The aim of this search is to find which of 12 films with (100) faces has an ionisation energy of 5.319 eV, within 0.100 eV. The ionisation energy is calculated with LDA in GPAW for one candidate at a time. The crystal structures were not relaxed with the method used for the properties but, in a preceding step, with PBEsol.

Earlier calculations provide the band gap of each candidate, and the table below summarises them.

| candidate | crystal structure | film | band gap (eV) |
|---|---|---|---|
| Hf3Ti2O10(100) | – | 9 Å, Ti at the surface | 1.432 |
| MgZnCdO3(100) | Imm2 | 5.0 Å | 1.103 |
| BaZnAsF(100) | P4/nmm | 8.4 Å | 0.925 |
| Ga3InO6(100) | – | 12 Å, In at the surface | 2.099 |
| Al2O3(100) | C2/m | 22.9 Å | 4.336 |
| AgBiTeO(100) | P4/nmm | 8.1 Å | 0.245 |
| Na2AgH3S3(100) | – | 11 Å, Ag at the surface | 1.493 |
| GaIn2P3(100) | I-4m2 | 6.1 Å | 0.324 |
| SiO2(100) | rutile | 8.4 Å | 4.591 |
| SiGeO4(100) | Pmn2_1 | 8.3 Å | 1.082 |
| Ga2InP3(100) | I-4m2 | 5.9 Å | 0.219 |
| LiBiTeSe(100) | Pmn2_1 | 6.7 Å | 0.607 |

Earlier results suggest a useful rule for films with (100) faces: where the band gap is larger, the ionisation energy is mostly higher as well. The search followed this rule in choosing candidates.

1. The first candidate is Al2O3(100), and its ionisation energy comes out as 7.112 eV.
2. Since the result lies above the target, the next candidate should have a smaller band gap. This is Ga3InO6(100), with 2.099 eV, and its calculation gives 7.077 eV.
3. The value exceeds the target, and the search therefore moves to a smaller band gap. For Ga2InP3(100), with a band gap of 0.219 eV, the result is 5.388 eV.

The result agrees with the target of 5.319 eV within the tolerance, and the search among the crystals ends here.